### Tuning the volume per atom of La2Sc2SiSn (I4mm) by biaxial strain in the (001) plane

The task is to locate the biaxial strain in the (001) plane for which the volume per atom of La2Sc2SiSn (I4mm) equals 27.6 Å³, with a tolerance of 0.1 Å³. All runs use MACE-MPA-0 in MACE 0.3.16. Calculations are available only at -0.5, 0, +0.5 and +1 %, so the question can be answered only for these settings.

For the first run, at 0 %, the value obtained is 27.2 Å³.

Given that stretching a crystal usually gives it more volume, and that the present value is too low, the setting +1 % follows. Its result is 27.6 Å³.

Since the target of 27.6 Å³ is met within the tolerance, the search stops here.